# Searching crystals of space group Imm2 for a target maximum zone-centre phonon frequency without LO shift

We searched 10 crystals of space group Imm2 for a maximum zone-centre phonon frequency without LO shift of 738.2 cm⁻¹ (tolerance 20.0 cm⁻¹), calculating one candidate after another with MACE-MPA-0+D3(BJ) in MACE.

Each candidate's mean atomic mass, already known, is given below.

| candidate | mean atomic mass (u) |
|---|---|
| Al3In2As4P | 64.12 |
| NaNO2 | 17.25 |
| Zr3Ge3N8 | 43.12 |
| ZrAl2PbO6 | 44.84 |
| Al2BSbAs2 | 56.06 |
| CaSc2TiO6 | 27.39 |
| BaCaTi2O6 | 36.91 |
| Zn4CdTeSe4 | 81.74 |
| MgZnPbS3 | 65.51 |
| WMo3S8 | 60.68 |

The choice is guided by earlier results for crystals of space group Imm2: in these, a higher mean atomic mass usually comes with a lower maximum zone-centre phonon frequency without LO shift.

Starting with WMo3S8, we obtain 484.5 cm⁻¹. Since the value falls short, we chose ZrAl2PbO6, with a lower mean atomic mass of 44.84 u, and obtained 738.7 cm⁻¹. So ZrAl2PbO6 is the answer, at 738.7 cm⁻¹, found in two runs.